This page follows a search among 12 crystals of four elements for a maximum zone-centre phonon frequency without LO shift of 454.3 cm⁻¹, within 20.0 cm⁻¹. Each candidate gets its own MACE-MPA-0 calculation in MACE. Previous calculations supply the bulk modulus for all candidates. We list them here.

```
candidate   structure  bulk modulus (GPa)
CoNiRuSi6        P3m1                 168
HfSi3Ge2C2         Cm                 106
Zn3HgSe2S2       P3m1                  57
SrZrRu2Si2       P4mm                  93
YNbBe2Si2       P-3m1                 125
ScAlGa2O6       P-6m2                 170
In3AsPN            Pm                  72
K2NbRuO6        Fm-3m                 157
Ba2ZrRuO6      P4/mmm                 158
MgMnSeS           R3m                  72
MnFe2NiB4          Pm                 219
HfPtSn2Se8       C2/m                  26
```

For crystals of four elements, earlier results link a higher bulk modulus to a higher maximum zone-centre phonon frequency without LO shift in most cases, and we pick candidates accordingly.

First comes YNbBe2Si2, with a result of 620.7 cm⁻¹.

We need a lower result, so we take In3AsPN, with a lower bulk modulus of 72 GPa. The calculation gives 450.8 cm⁻¹.

This crystal matches the target of 454.3 cm⁻¹, and the search ends.